**Picking a crystal from crystals of four elements by its band gap**

Among 12 crystals of four elements, the search looks for one whose band gap comes to 1.56 eV, give or take 0.07 eV, calculating candidates one by one with sX-LDA in VASP. All values refer to crystal structures that were relaxed beforehand with PBEsol.

The mean atomic mass of all candidates is already available and is shown below.

```json
[
  {"candidate": "Hg4Te2SeS", "structure": "Cm", "mean atomic mass (u)": 146.07},
  {"candidate": "Zn2GePbAs4", "structure": "C2", "mean atomic mass (u)": 88.78},
  {"candidate": "Pb4Te2SeS", "structure": "Cm", "mean atomic mass (u)": 149.38},
  {"candidate": "Cd4Te2SeS", "structure": "Cm", "mean atomic mass (u)": 101.98},
  {"candidate": "Zn4Te2SeS", "structure": "Cm", "mean atomic mass (u)": 78.47},
  {"candidate": "ZnCu2SiS4", "structure": "I-4", "mean atomic mass (u)": 43.60},
  {"candidate": "CuAg2AsSe4", "structure": "Ama2", "mean atomic mass (u)": 83.76},
  {"candidate": "Zn2GeSnAs4", "structure": "I-4", "mean atomic mass (u)": 77.72},
  {"candidate": "Ba2SrRuSe6", "structure": "R-3", "mean atomic mass (u)": 93.72},
  {"candidate": "Al2GaBi2P", "structure": "Imm2", "mean atomic mass (u)": 95.44},
  {"candidate": "AlGaAsP", "structure": "Pmm2", "mean atomic mass (u)": 50.65},
  {"candidate": "CuAg2AsSe4", "structure": "I-4", "mean atomic mass (u)": 83.76}
]
```

Among crystals of four elements, the mean atomic mass and the band gap tend to move in opposite directions in earlier results, so a higher mean atomic mass points to a smaller band gap. This helps decide where to look. First in line is Hg4Te2SeS, with a calculated band gap of 0.00 eV. The result falls short, which calls for a crystal with a lower mean atomic mass. The choice falls on Ba2SrRuSe6, at 93.72 u, and the calculation gives 0.00 eV. The value lies below the target. A lower mean atomic mass is needed, and ZnCu2SiS4, with 43.60 u, gives 3.06 eV. A linear estimate places the target at a mean atomic mass of around 68.17 u, so the next candidate is Zn2GeSnAs4, whose mean atomic mass is 77.72 u. It gives 0.70 eV. That is too low, so the next candidate should have a lower mean atomic mass: AlGaAsP, with 50.65 u. It gives 1.56 eV. The result sits close enough to the target to settle the matter, and the search ends with this crystal after five runs.